Among 13 crystals of four elements, we look for an effective hole mass of 2.214 mₑ within 0.090 mₑ, computing each candidate with PBEsol in Quantum ESPRESSO. We take the crystal structures as relaxed with PBE and do not relax them again. Earlier calculations give the minimum direct gap for every candidate, as the following table shows.

| candidate | minimum direct gap (eV) |
|---|---|
| BeCd2HgSe4 (Pm) | 0.34 |
| Hf2SiSnO8 (I-4m2) | 3.30 |
| Al3SbAsP (P3m1) | 0.52 |
| ZrHfSi2O8 (I-4m2) | 4.99 |
| Ba2Li2Mg2O5 (P-3m1) | 2.02 |
| Na6IBrO2 (P4/mmm) | 1.85 |
| Cs6IBrO2 (P4/mmm) | 0.33 |
| KScTi2O6 (Amm2) | 3.11 |
| BaHgPbSe3 (P-6) | 1.05 |
| TaAlPb2O6 (P4/mmm) | 1.54 |
| YScGaN3 (P3m1) | 1.77 |
| LaHfTaO6 (P312) | 4.29 |
| Sc2AlInN4 (P3m1) | 1.62 |

For crystals of four elements, earlier results link a larger minimum direct gap with a larger effective hole mass in most cases. The next choice relies on this. We begin with TaAlPb2O6 and find 0.489 mₑ. This is too low, so we take a crystal with a larger minimum direct gap next: ZrHfSi2O8, whose minimum direct gap is 4.99 eV. It gives 2.386 mₑ. From a linear estimate through the last two points, the target lies at a minimum direct gap of about 4.68 eV. LaHfTaO6, at 4.29 eV, comes closest and returns 2.118 mₑ. After three runs, we stop the search. Judging from the results and the rule that guides the search, the wanted crystal has a minimum direct gap between 4.29 eV and 4.99 eV. No remaining candidate has a minimum direct gap in this interval. Of the computed crystals, LaHfTaO6 comes closest, with 2.118 mₑ.